# Al2SbAs (R3m): setting the ionisation energy by thickness of a film with (11-20) faces

For Al2SbAs (R3m), the thickness of a film with (11-20) faces is varied until the ionisation energy reaches 5.054 eV, within 0.002 eV. Each value comes from PBE in VASP 6.6.1. Runs are only possible at the settings 6.3, 8.5, 10.6 and 12.7 Å.

A first run at 10.6 Å yields 4.963 eV. The result lies below the target. To find the direction, a second run at 6.3 Å follows, giving 5.058 eV. The target is bracketed by 6.3 Å and 10.6 Å. Running at 8.5 Å yields 5.053 eV. This is within the tolerance, so the search ends.